Problem: at which strain along [0001] under uniaxial stress does the band gap of Na3Li2F5 (R-3m) reach 6.80 eV, within 0.01 eV? I answer this with PBEsol calculations in VASP. For the calculations, I am limited to 0, +1.5, +3 and +4.5 %.

I start at +3 %, which gives 6.66 eV. The result falls short of the target. I do not yet know the direction, so I try +4.5 % next, giving 6.56 eV.

A linear estimate from the last two runs puts the target at about +0.9 %. I use the nearest setting, +1.5 %, and obtain 6.75 eV. The result improved but is not there yet, so I continue in the same direction to 0 %, finding 6.81 eV. With this I have met the target of 6.80 eV after four runs.

All runs from the steps above are listed below in the order I made them.

| strain (%) | band gap (eV) |
|---|---|
| 3 | 6.66 |
| 4.5 | 6.56 |
| 1.5 | 6.75 |
| 0 | 6.81 |